This search goes through 10 crystals that contain thallium, calculating the mean nearest-neighbour distance of each in turn with PBE in VASP 6.6.1, until one reaches 3.312 Å within 0.050 Å.

Already known for every candidate is its mean atomic mass, given here.

```
candidate     structure  mean atomic mass (u)
TiZnTl2S4          C2/m                    81
Tl2SnPbICl5        Pmmm                   104
InTlAs2           P-4m2                   117
AlTl4AgH8          Cmmm                    69
TlTe             I4/mcm                   166
ScZnTlC2          P-4m2                    68
CsTlF3            Fm-3m                    79
CsTlPtBr3Cl3        R3m                    98
TlCo3N            Pm-3m                    79
Na2InTl           F-43m                    91
```

Earlier results for crystals that contain thallium show that those with a higher mean atomic mass mostly have a larger mean nearest-neighbour distance. This guides the choice. The first candidate is AlTl4AgH8, and its mean nearest-neighbour distance comes out as 1.991 Å. With the value too low, TlTe is tried next for its higher mean atomic mass of 166 u. Result: 3.286 Å. With a result matching 3.312 Å, this crystal is the one looked for. It took two runs.